# Selection of a crystal with a chosen minimum direct gap from crystals that contain tin

This search runs through 13 crystals that contain tin to find a minimum direct gap of 0.9 eV, allowing 0.2 eV. Calculations with HSE03 in VASP 6.6.1 are done for one crystal at a time. The structures used here are those obtained by relaxation with PBE. For all candidates, the mean atomic mass is known in advance. The values are as follows.

\begin{tabular}{lrr}
\hline
candidate & structure & mean atomic mass (u) \\
\hline
HfSi2SnO8 & I-4m2 & 40.1 \\
Si3Sn & P-4m2 & 50.7 \\
SnO2 & P3\_221 & 50.2 \\
KLaSn2O6 & P4/mmm & 51.1 \\
ZnSnAsP & Cc & 72.5 \\
Ba2TiSnO6 & Fm-3m & 53.7 \\
SnPb2TeS2 & P3m1 & 120.8 \\
SnSiO4 & P2 & 35.1 \\
ZrSnPb2O6 & Amm2 & 72.0 \\
Si3SnO8 & C2 & 27.6 \\
BeSnAs2 & R3m & 69.4 \\
MgV2SnO8 & Amm2 & 31.1 \\
Y2GeSnO7 & Cm & 43.7 \\
\hline
\end{tabular}

Earlier results for crystals that contain tin show that those with a higher mean atomic mass mostly have a smaller minimum direct gap. This guides the choice.

MgV2SnO8 is calculated first and gives a minimum direct gap of 1.9 eV. To bring the value down, a candidate with a higher mean atomic mass is taken: Y2GeSnO7, at 43.7 u. The result is 4.8 eV. Contrary to the expected tendency, Y2GeSnO7 lies further from the target than before. The mean atomic mass alone does not decide the outcome, and the search goes on. Since the value is too high, the search moves to a higher mean atomic mass. SnPb2TeS2, with 120.8 u, gives 0.6 eV. Since the value is too low, the search moves to a lower mean atomic mass. ZnSnAsP, with 72.5 u, gives 0.8 eV. The search is complete. This crystal is the one that was looked for.